# The maximum atomic spin moment of crystals of space group P4/mmm that contain ruthenium and the choice of a candidate

The aim is to find, among 10 crystals of space group P4/mmm that contain ruthenium, one with a maximum atomic spin moment of 2.66 μB within 0.09 μB. Candidates are calculated one at a time with PBEsol in Quantum ESPRESSO.

Values of density of states near the Fermi level from prior calculations are available for all candidates:

<table>
<tr><th>candidate</th><th>DOS within 0.2 eV of the Fermi level (states/eV per atom)</th></tr>
<tr><td>BaRu2Sb2S</td><td>0.860</td></tr>
<tr><td>Ca2TiRuO6</td><td>0.340</td></tr>
<tr><td>Fe2Ni3Ru</td><td>0.887</td></tr>
<tr><td>TiRuBi2O6</td><td>0.460</td></tr>
<tr><td>KLaRu2O6</td><td>0.683</td></tr>
<tr><td>Al4Co4NiRu</td><td>0.760</td></tr>
<tr><td>HfRuSn2O6</td><td>0.375</td></tr>
<tr><td>Ta4Co4NiRu</td><td>1.099</td></tr>
<tr><td>Fe2NiRu</td><td>1.255</td></tr>
<tr><td>Ca2TaRuO6</td><td>0.273</td></tr>
</table>

For crystals of space group P4/mmm that contain ruthenium, previous results indicate that the maximum atomic spin moment is mostly larger where the density of states near the Fermi level is higher. Candidates are chosen accordingly. Starting with Ca2TaRuO6, the result is 0.57 μB. As the value is below the target, Fe2Ni3Ru is tried next, having a higher density of states near the Fermi level (0.887 states/eV per atom). It yields 2.69 μB. This crystal fulfils the requirement. No further candidates are examined.